Our goal is a crystal with a minimum direct gap of 0.660 eV, within 0.100 eV, among 10 crystals that contain sulfur. With r2SCAN in GPAW, we calculate one candidate at a time until we find one. Earlier calculations already give the mean nearest-neighbour distance for each candidate, as listed in the following table.

```
candidate     structure  mean nearest-neighbour distance (Å)
Y2SO2             P-3m1                                2.385
NaLuS2             R-3m                                2.740
Li3NbS4           P-43m                                2.368
NaNbS2         P6_3/mmc                                2.582
Cd4TeSeS2            Cm                                2.599
HgSnS2             P3m1                                2.841
Li2ScAsS4          C2/m                                2.581
Pb2SeS           P4/nmm                                2.988
Y2BeP2S           P-6m2                                2.392
SiGeSn2Se4S4         C2                                2.269
```

Among crystals that contain sulfur, earlier results show that the minimum direct gap is mostly smaller when the mean nearest-neighbour distance is larger, which gives us a sensible order in which to test the candidates.

The first candidate is SiGeSn2Se4S4, and the calculation gives 2.279 eV.

Too high. A crystal with a larger mean nearest-neighbour distance should bring us closer, so we try NaNbS2 with 2.582 Å, which gives 1.539 eV.

A straight line through the last two results puts the target at a mean nearest-neighbour distance of about 2.954 Å. Nearest remaining: Pb2SeS (2.988 Å), which gives 0.592 eV.

This is the crystal we wanted, found after three runs.